Using r2SCAN in VASP 6.6.1, we search for the pressure that brings the Fermi velocity of Ni2CuSn (F-43m) to 6.453 ×10⁵ m/s, accepting any result within 0.010 ×10⁵ m/s. The available settings are 0, 1.5, 3, 4.5 and 6 GPa, and any answer must come from this list.

At 6 GPa, the starting point, the result is 6.681 ×10⁵ m/s.

The first run already used the setting at the end of the range, and its value came out too high. Only settings on one side remain, so the next run used 3 GPa, which gave 6.568 ×10⁵ m/s.

Drawing a straight line through the last two results puts the target at roughly -0.1 GPa. The next run was therefore at 0 GPa, the nearest available setting, and gives 6.447 ×10⁵ m/s.

That meets the target of 6.453 ×10⁵ m/s within the tolerance, which ends the search after three runs.